We now ask at which share of Al replaced by Ga the lattice parameter a of AlAgS2 (P3m1) reaches 3.5518 Å, to within 0.0030 Å, and we answer this with calculations using HSE06 in VASP. In answering this, we are restricted to the settings at which a run can be made, namely 0, 33.3, 66.7 and 100 %.

The search opens with a run at 100 %, which gives 3.5732 Å. A value that is too high at an end of the range tells us which way to go, since settings exist on one side only. The next step is 33.3 %, and this run gives 3.5345 Å. Fitting a straight line to the last two points, we expect the target at about 63 %, so the next run is at 66.7 %, the nearest available setting. It yields 3.5535 Å. The result therefore lies close enough to the target of 3.5518 Å, and we stop after three runs.